The candidates are 9 crystals that contain calcium. The goal is a density of 5.52 g/cm³, within 0.10 g/cm³. Each candidate is calculated separately with r2SCAN+D4 in the unnamed code.

The search uses the known mean atomic mass of each candidate, given below.

```
candidate	structure	mean atomic mass (u)
Ca2MgN2	Cc	26.5
Ca2AuN	Cmcm	72.8
CaZn2Sb2	P-3m1	82.9
CaMg2Bi2	P-3m1	101.3
Ca4InAuN2	Amm2	62.5
CaMg2As2	P-3m1	47.7
Ca3N2	R-3c	29.6
CaAl4O7	C2/c	21.7
CaMg2Sb2	P-3m1	66.4
```

The choice of candidates is guided by earlier results for crystals that contain calcium. In these, the density is mostly higher when the mean atomic mass is higher.

Ca3N2 is calculated first. It gives 2.74 g/cm³. The target is higher than this result. The next choice is CaZn2Sb2, whose mean atomic mass is higher, at 82.9 u. It gives 5.48 g/cm³. This crystal meets the tolerance. The search among candidates is complete.